There are 13 crystals that contain copper to choose from, and the aim is a longitudinal speed of sound of 3.7 km/s, within 0.1 km/s. Each candidate's longitudinal speed of sound is computed separately at the MACE-MPA-0 level in MACE.

Earlier calculations give the volume per atom of each candidate, as listed in the table below.

```
candidate	structure	volume per atom (Å³)
ZnCuGe2O6	R3	9.962
CuAgPtIr	P3m1	15.049
Mg2InCuSe4	P1	26.236
NiCuAuSn	Pmn2_1	15.465
CaZnCu4O6	Pmm2	11.645
Al4Cu	C2/m	15.447
Mg3CdCu8	P-4m2	14.633
MgCu5O6	Cm	11.723
ScGaCu2O4	C2/m	12.302
Cu4Pt	R-3m	12.993
Al3CoCu3	Imm2	12.786
MnCu2PbS4	I-42m	20.939
Co2NiCu	Cm	11.198
```

Earlier results for crystals that contain copper show that those with a larger volume per atom mostly have a lower longitudinal speed of sound, and this guides the choice of candidate.

The calculation for Mg3CdCu8, the first candidate, yields 4.6 km/s. The next candidate, MnCu2PbS4, has a larger volume per atom, namely 20.939 Å³, since the last result was too high. Its value is 3.6 km/s. This is the crystal that was sought, and the search ends after two runs.